The task is to find, among 10 crystals that contain germanium, a crystal whose band gap is 1.157 eV to within 0.100 eV. The band gap is computed with r2SCAN in VASP 6.6.1, one crystal after another. Each crystal structure was first relaxed with PBEsol, and the calculations started from these geometries.

For each candidate we already have the mean atomic mass, which is shown here.

| candidate | structure | mean atomic mass (u) |
|---|---|---|
| Mg2GeSe2O2 | Cm | 44.5 |
| Zn2SiGeN4 | Pc | 35.9 |
| GePbC | P3m1 | 97.3 |
| Si7Ge | P3m1 | 33.7 |
| Cu4Hg2GeSnO8 | Amm2 | 60.9 |
| Zr2GeO6 | C222 | 39.0 |
| Ge3PbS4 | Cm | 69.2 |
| Si5Ge6Pb | P3m1 | 65.3 |
| Ge3Sn | C2/m | 84.1 |
| RuGePb2O6 | I4/m | 68.4 |

What we know from crystals that contain germanium is that a higher mean atomic mass tends to come with a smaller band gap. The choice of candidates follows from this.

For Ge3PbS4, the first crystal we calculate, the band gap is 0.670 eV. The result is below target, so Si5Ge6Pb, with a lower mean atomic mass of 65.3 u, is next. It gives 0.000 eV. The value for Si5Ge6Pb departs from the target, contrary to the guide. The mean atomic mass is evidently not the only thing that matters, so we keep searching. With the value too low, the next choice is Cu4Hg2GeSnO8, which has a lower mean atomic mass of 60.9 u and gives 0.000 eV. As the value falls short of the target, the next candidate is chosen with a lower mean atomic mass. This is Mg2GeSe2O2 (44.5 u), which yields 1.147 eV. That makes it the crystal we set out to find.